# Setting the biaxial strain in the (0001) plane to get the target mean nearest-neighbour distance for Bi2TeI (R-3m)

I wanted to find the biaxial strain in the (0001) plane at which Bi2TeI (R-3m) has a mean nearest-neighbour distance of 3.1226 Å (tolerance 0.0010 Å), so I ran CP2K with PBE+D3(BJ) at several settings. Of all the settings, only -1.5, -0.75, 0, +0.75 and +1.5 % are open to me for runs.

I began with 0 %, which gave 3.1165 Å.

The value so far was too low. Since stretching a crystal usually moves its atoms apart, I knew which side to go to, and the next run at +0.75 % gave 3.1231 Å.

Close enough to the target, so I stopped here.